We look for the biaxial strain in the (10-10) plane at which ZnS (P6_3mc) has a minimum direct gap of 2.179 eV. A result within 0.010 eV of this counts as a match. All runs use PBE in FLEUR. These calculations did not relax the structures themselves. The structures had already been relaxed with PBEsol. It helps to know from the start that runs are possible only at -0.8, 0, +0.8 and +1.6 % and at no setting in between.

As a starting point we choose 0 %, and the calculation gives 2.272 eV. The value is above the target. With only one result, we do not yet know which direction lowers it, so we try +1.6 % next and get 2.085 eV. If we draw a straight line through the last two results, it meets the target at roughly +0.80 %. We take the closest available setting, +0.8 %, and get 2.179 eV. This is close enough to the target of 2.179 eV, so the search ends after three runs.